The task is to find the biaxial strain in the (0001) plane at which the volume per atom of Ni3Pb2S2 (R-3m) reaches 16.82 Å³, within 0.04 Å³. This is answered by calculations with PBEsol in GPAW 26.7.0. Only the settings -2, -1, 0, +1 and +2 % are available for the runs.

Starting at 0 %, the calculation gives 17.17 Å³. With the value too high, the choice of the next setting follows from physics: stretching a crystal usually gives it more volume. The run at -1 % gives 16.97 Å³. A linear estimate from the last two results places the target at about -1.7 %. The closest setting available, -2 %, gives 16.81 Å³. The result agrees with the target of 16.82 Å³ within the tolerance, so the search is complete after three runs.